The task is to find, among 12 crystals of space group P-3m1, a crystal with a bulk modulus of 156.75 GPa, to within 5.00 GPa, calculating one candidate at a time with SevenNet-0+D3(BJ) in SevenNet 0.13.0.

The earlier calculations give us the volume per atom of every candidate, as the table shows:

\begin{tabular}{lr}
\hline
candidate & volume per atom (Å³) \\
\hline
Cs4TaBiF12 & 22.49 \\
In2TeSe & 32.56 \\
In2SeS & 27.98 \\
LuGa2InO6 & 11.84 \\
Mo2TeSe3 & 21.18 \\
Ga2InBiO6 & 12.62 \\
BaSr2MgGe2O8 & 14.06 \\
YGa2InO6 & 12.19 \\
Ba3ZrSn2O9 & 14.65 \\
Ca2NF & 15.50 \\
AlInCu2O4 & 11.83 \\
CdH2O2 & 10.12 \\
\hline
\end{tabular}

For crystals of space group P-3m1, earlier results show that the volume per atom and the bulk modulus mostly move in opposite directions, with a larger volume per atom going along with a lower bulk modulus, and that guides the search.

1. The first candidate is LuGa2InO6, with a bulk modulus of 170.99 GPa.
2. We're above the target, so we pick BaSr2MgGe2O8, whose volume per atom of 14.06 Å³ is larger. That gives 95.16 GPa.
3. A straight line through the last two results puts the target at a volume per atom of about 12.26 Å³. Among the candidates left, YGa2InO6 comes nearest with 12.19 Å³, and it gives 165.01 GPa.
4. The linear estimate from the last two results is a volume per atom of about 12.41 Å³. Of those left, Ga2InBiO6 is nearest, with 12.62 Å³, and it comes out at 159.51 GPa.

This is the one we wanted, and the search ends after four runs.